### Share of Li replaced by Na as a means of setting the Young's modulus of LiF (rock salt)

The aim here is to find the share of Li replaced by Na for which LiF (rock salt) has a Young's modulus of 87 GPa, within 2 GPa, using PBEsol calculations in VASP. Runs are limited to 0, 25, 75 and 100 %, and no intermediate settings are available.

We begin at 25 %, which gives 110 GPa. Because this is above the target and one run cannot show the trend, a second run at 0 % is needed. It yields 130 GPa.

The last two results define a straight line that meets the target at about 54 %. At 75 %, the nearest setting available, the value is 86 GPa. The result is within the tolerance of the target value, so no further runs are needed.